### Screening crystals that contain zinc for a given formation energy

Among 13 crystals that contain zinc, one with a formation energy of -0.89 eV/atom within 0.08 eV/atom is sought. Each candidate is calculated separately using PBEsol in Quantum ESPRESSO 7.5.

For each candidate, the mean nearest-neighbour distance is already known from earlier calculations and is shown in the table.

| candidate | structure | mean nearest-neighbour distance (Å) |
|---|---|---|
| MgZn2CdO4 | I-42m | 2.00 |
| ZnCo2Ge | Heusler | 2.45 |
| Mg2ZnCoF8 | P-1 | 1.99 |
| ZnCd2Se3 | P3m1 | 2.54 |
| Zn3CdSe4O12 | P-1 | 1.81 |
| Zn5CdS6 | P3m1 | 2.33 |
| ZnCdHgTe3 | P3m1 | 2.73 |
| MgZn3O4 | Pm | 1.97 |
| MgZnCd2O4 | Amm2 | 2.03 |
| ZnGeS2 | R-3m | 2.56 |
| ZnBeS2 | P3m1 | 2.15 |
| ZnAlIn | P4mm | 2.68 |
| ZnPbPN | P3m1 | 2.16 |

Among crystals that contain zinc, a larger mean nearest-neighbour distance has mostly gone together with a higher formation energy in earlier results, and the choice was made accordingly.

For the first candidate, ZnAlIn, the result is 0.14 eV/atom. The result is too high, so a crystal with a smaller mean nearest-neighbour distance is chosen next: ZnCo2Ge, with 2.45 Å. It gives -0.17 eV/atom. From the last two results, a linear estimate gives roughly 1.92 Å for the mean nearest-neighbour distance. The candidate left that comes nearest is MgZn3O4 (1.97 Å). It gives -1.78 eV/atom. A straight line through the last two results puts the target at a mean nearest-neighbour distance of about 2.24 Å. Of the candidates left, ZnPbPN comes nearest, with 2.16 Å, and it gives 0.32 eV/atom. A straight line through the last two results puts the target at a mean nearest-neighbour distance of about 2.05 Å. Of the crystals left, MgZnCd2O4 comes nearest, at 2.03 Å, and gives -1.51 eV/atom. The result is too low, so a crystal with a larger mean nearest-neighbour distance is chosen next: ZnBeS2, with 2.15 Å. It gives -0.92 eV/atom. The result for ZnBeS2, -0.92 eV/atom, meets the target of -0.89 eV/atom. In total six runs were needed.